Among 10 crystals of space group I-42m, I looked for one with a formation energy of -2.4859 eV/atom (within 0.0800 eV/atom), calculating candidates one by one with rev-vdW-DF2 in VASP.

For each candidate, the mean nearest-neighbour distance from earlier calculations is as follows.

```
candidate   mean nearest-neighbour distance (Å)
Si3GeS8                                    2.17
CdAg2GeTe4                                 2.71
Cu2HgSnTe4                                 2.65
Cu2HgPbTe4                                 2.66
ZnGa2S4                                    2.31
Cu2WS4                                     2.27
Li2AlGaI8                                  2.70
AlPO4                                      1.61
ZnCu2GeS4                                  2.30
WSi2GeO8                                   1.77
```

Earlier results for crystals of space group I-42m show that those with a larger mean nearest-neighbour distance mostly also have a higher formation energy, and this is used to guide the choice of candidates. The first candidate is CdAg2GeTe4, with a calculated formation energy of -0.0982 eV/atom. That is too high, so the next candidate should have a smaller mean nearest-neighbour distance: AlPO4, at 1.61 Å. It gave -2.4593 eV/atom. This crystal is therefore the one that was sought.